# Which of the crystals that contain bromine has the density we want?

Which of 11 crystals that contain bromine has a density of 8.9 g/cm³, within 0.2 g/cm³? I calculate the density with PBE+D3(BJ) in CP2K 2026.2, one candidate at a time. The mean atomic mass of each candidate is already known and listed below.

| candidate | structure | mean atomic mass (u) |
|---|---|---|
| Ca4GeBr4 | P-43m | 61.4 |
| Bi4SbBrO4 | C2/m | 110.2 |
| Sr4GeBr4 | P-43m | 82.5 |
| Cs2CdPbBr6 | Fm-3m | 106.5 |
| Na4MgTe2BrCl | I4mm | 54.1 |
| Sr2CuBr2O2 | I4/mmm | 61.5 |
| Ba2BrN | R-3m | 92.1 |
| CuSbBr2F2 | Pmn2_1 | 63.9 |
| CuBr | zinc blende | 71.7 |
| Au2IBr | Amm2 | 150.2 |
| Rb3Na2Br5 | I4/mmm | 70.2 |

Earlier results for crystals that contain bromine show that those with a higher mean atomic mass mostly have a higher density. I use this to choose the next candidate. I start with Ca4GeBr4. The calculation gives 2.9 g/cm³. Since the value is too low, I move to Au2IBr, whose mean atomic mass is higher at 150.2 u. The result is 8.9 g/cm³. With this result I have found the crystal I was looking for.